For W4Te3S5 (Cm), the biaxial strain in the (100) plane was sought at which the calculated density equals 9.07 g/cm³ within 0.02 g/cm³. All runs used MACE-MPA-0+D3(BJ) in MACE. Runs are restricted to -3.6, -2.4, -1.2 and 0 %.

At -1.2 %, the initial value is 8.92 g/cm³.

So far the result is too low, and stretching a crystal usually lowers its density. The search therefore moves to -3.6 %, where the value is 9.22 g/cm³.

A straight line through the last two runs reaches the target at about -2.4 %. The nearest available setting is -2.4 %, which gives 9.06 g/cm³.

The result meets the target of 9.07 g/cm³ within the tolerance, which ends the search.